# Biaxial strain in the (0001) plane needed for a chosen band gap in WS2 (R3m)

For WS2 (R3m), we look for the biaxial strain in the (0001) plane that brings the band gap to 0.94 eV, to within 0.02 eV, using rev-vdW-DF2 calculations in Quantum ESPRESSO. Runs can be done only at -2.4, -1.2, 0, +1.2 and +2.4 %, and at no other settings.

First up is 0 %, giving 0.98 eV.

That is above the target, and a single run does not show which way to move, so a second run is made at +2.4 %. It gives 0.68 eV.

Since the target falls between the results at 0 % and +2.4 %, we try +1.2 %, which lies in between. The result is 0.93 eV.

Close enough to 0.94 eV, so no further runs are needed.

To hit 0.94 eV exactly, interpolation between the runs suggests about +0.96 %.